Using PBE in VASP, we look for the biaxial strain in the (010) plane at which Ga2SiO5 (Pnnm) reaches a volume per atom of 12.069 Å³, allowing 0.010 Å³ either way. Only a fixed set of settings is available for runs, namely -0.5, 0, +0.5 and +1 %.

We start at 0 % and get 12.145 Å³.

We know that stretching a crystal usually gives it more volume. With the current value too high, that points toward -0.5 %, which comes out at 12.073 Å³. With that, the result is inside the tolerance and no further runs are needed.